### Locating the biaxial strain in the (0001) plane at which Zn2HgO3 (R3) attains a target mean nearest-neighbour distance

We determine the biaxial strain in the (0001) plane at which the mean nearest-neighbour distance of Zn2HgO3 (R3) reaches 2.0468 Å to within 0.0010 Å, using SevenNet-0+D3(BJ) calculations in SevenNet. The settings considered here are limited to 0, +1.2, +2.4 and +3.6 %.

Starting at 0 %, we obtain 2.0324 Å. The result to date is too low. It is established that stretching a crystal usually moves its atoms apart, so the search continues with +1.2 %, for which a value of 2.0384 Å is obtained.

A straight line through the last two runs reaches the target at approximately +2.9 %. The nearest available setting, +2.4 %, gives 2.0445 Å. The last step went the right way but stopped short of the target, so +3.6 % is tried next, returning 2.0506 Å. The search terminates without success. The settings +2.4 % and +3.6 %, which are neighbours in the available range, bracket 2.0468 Å without either meeting the tolerance. Of these, +2.4 % comes closest, with 2.0445 Å, and linear interpolation suggests approximately +2.9 %.